One by one, 12 crystals that contain barium can be calculated with r2SCAN+rVV10 in the unnamed plane-wave code. The question is which of them has a shear modulus of 124.4 GPa, within 4.0 GPa.

The table shows the formation energy for every candidate, taken from earlier calculations.

| candidate | structure | formation energy (eV/atom) |
|---|---|---|
| Ba3BPO3 | P6_3/mmc | -2.54 |
| BaPbO2 | R-3m | -1.62 |
| Ba4TaNbAl2O12 | I4/mmm | -3.29 |
| Ba2NbAlO6 | Fm-3m | -3.31 |
| Ba2TaAlO6 | Fm-3m | -3.38 |
| BaMg4Si3 | P4/mmm | -0.35 |
| Ba2TiPbO6 | Fm-3m | -2.74 |
| BaTiO3 | cubic perovskite | -3.49 |
| Ba2ZrGeO6 | Amm2 | -3.06 |
| Ba3SrSi8 | R32 | -0.46 |
| Ba2TiPbO6 | P4mm | -2.74 |
| Ba2SiN2Cl2 | C2/m | -1.66 |

Earlier results for crystals that contain barium show that those with a higher formation energy mostly have a lower shear modulus. This guides the choice of the next candidate. Calculated first, Ba2TiPbO6 (P4mm) yields a shear modulus of 81.5 GPa. The result is too low. Aiming higher, we pick a candidate with a lower formation energy, namely BaTiO3 with -3.49 eV/atom, and obtain 122.4 GPa. That matches the target of 124.4 GPa within the tolerance, so the search ends with this crystal.